Take 9 crystals of space group Cmmm. We're looking for an entropy at 298 K of 29.92 J/(K·mol of atoms), to within 0.30 J/(K·mol of atoms). We compute one candidate at a time, with PBEsol in VASP.

For each candidate we already know the mean atomic mass. Here it is:

| candidate | mean atomic mass (u) |
|---|---|
| TaMo | 138.4 |
| SrCaCu4Si4 | 49.4 |
| VMo | 73.4 |
| Al4RuOs | 66.5 |
| TaMo3 | 117.2 |
| WMo | 139.9 |
| NbMo | 94.4 |
| ScAlGa2N4 | 33.4 |
| TaAl | 104.0 |

In crystals of space group Cmmm, earlier results link the two. A higher mean atomic mass mostly means a higher entropy at 298 K. We let that steer the choice.

For WMo, the entropy at 298 K is 30.69 J/(K·mol of atoms). That's our starting point.

Above target. Next is TaMo, whose mean atomic mass is lower, at 138.4 u. We get 32.40 J/(K·mol of atoms).

With TaMo we drifted away from the target. So there's more to it than the mean atomic mass. Let's continue. As the value is too high, the next candidate should have a lower mean atomic mass. For TaMo3, with 117.2 u, the calculation gives 29.93 J/(K·mol of atoms).

That is within the tolerance of the target. So we have found it, after three runs.